**Screening crystals that contain scandium by density of states near the Fermi level**

Among 12 crystals that contain scandium, which one reaches a density of states near the Fermi level of 1.367 states/eV per atom, within 0.060 states/eV per atom? We calculate the density of states near the Fermi level with PBE in GPAW 26.7.0, candidate by candidate. The volume per atom of every candidate is known from earlier calculations. Here they are.

| candidate | structure | volume per atom (Å³) |
|---|---|---|
| ScNi2Si2 | I4/mmm | 14.02 |
| Sc4AlGeC2 | P-6m2 | 17.20 |
| Sc2In | P6_3/mmc | 23.10 |
| Sc3CdC | Pm-3m | 18.95 |
| ScP | rock salt | 18.72 |
| ScTi4Ta | F-43m | 18.89 |
| KBa6Sc | P-6m2 | 56.13 |
| Y4MgScFe2 | R-3m | 23.73 |
| ScCuSi | P-62m | 15.70 |
| CuScO2 | P4/mmm | 10.73 |
| ScV2BrN2 | P-6m2 | 13.21 |
| ScVSi4 | F222 | 14.55 |

Earlier results for crystals that contain scandium show a trend. Those with a larger volume per atom mostly have a higher density of states near the Fermi level. We use this to guide the choice.

The search begins with ScV2BrN2, which gives 0.761 states/eV per atom.

The result is too low. Y4MgScFe2 has a larger volume per atom, namely 23.73 Å³. It comes out at 1.601 states/eV per atom.

Drawing a straight line through the last two results gives about 20.80 Å³ for the volume per atom. Of those left, Sc3CdC (18.95 Å³) is nearest: 1.281 states/eV per atom.

The last result is too low. So the next candidate has a larger volume per atom: Sc2In, at 23.10 Å³. It gives 1.375 states/eV per atom.

This is the crystal we wanted. No further candidates are needed.